The goal is an electron affinity of 4.1 eV, within 0.1 eV, and the candidates are 12 films that contain lead. Calculations with PBEsol in VASP 6.6.1 are done for one candidate at a time. All calculations used structures that had been relaxed beforehand with PBE.

Earlier calculations give the band gap of each candidate, as listed below.

| candidate | crystal structure | film | band gap (eV) |
|---|---|---|---|
| Sn2Pb3S5(010) | C2/m | 4.2 Å | 1.559 |
| SnPbO2(11-20) | R3m | 5.7 Å | 1.019 |
| PbS(001) | rock salt | 9.0 Å | 0.942 |
| Pb3Te2S(10-10) | P-3m1 | 7.8 Å | 0.543 |
| Pb2SeS(11-20) | R-3m | 4.3 Å | 1.637 |
| SnPb4Se5(100) | I4/mmm | 8.8 Å | 0.830 |
| Sn4PbTe2S3(11-20) | R3m | 8.6 Å | 0.912 |
| CdPbTeS(11-20) | R3m | 4.3 Å | 2.111 |
| PbSb2O6(11-20) | P-31m | 10.8 Å | 2.236 |
| K2Si2Pb2O7(10-10) | P-3 | 9.9 Å | 3.161 |
| SnPb4SeS4(100) | I4mm | 8.5 Å | 1.179 |
| Pb3TeSe2(100) | Immm | 12.8 Å | 0.975 |

Since earlier results for films that contain lead mostly pair a larger band gap with a smaller electron affinity, the band gap of each candidate serves as a guide to its electron affinity.

The first candidate is Pb3TeSe2(100), and its electron affinity comes out at 3.7 eV. That is too low. A candidate with a smaller band gap is needed, so Pb3Te2S(10-10) (0.543 eV) comes next and gives 4.1 eV. The search ends with Pb3Te2S(10-10), whose value of 4.1 eV meets the target after two runs.